## Share of Pt replaced by Zr as a control on the lattice parameter c of PtSi (Pnma)

We ask at which share of Pt replaced by Zr the lattice parameter c of PtSi (Pnma) reaches 5.9195 Å, within 0.0100 Å, and answer this with PBEsol calculations in the unnamed code. Calculations are available only at the following settings: 0, 6.25, 12.5 and 25 %.

The search opens with a run at 6.25 %, which gives 6.0144 Å. Being above the target, this result calls for a second run to fix the direction. At 12.5 %, the value is 6.1288 Å.

The last two runs, joined by a straight line, point to roughly 1.1 %. At 0 %, the closest setting available, the value is 5.9259 Å. With the result now inside the tolerance, the search ends. It required three runs in all.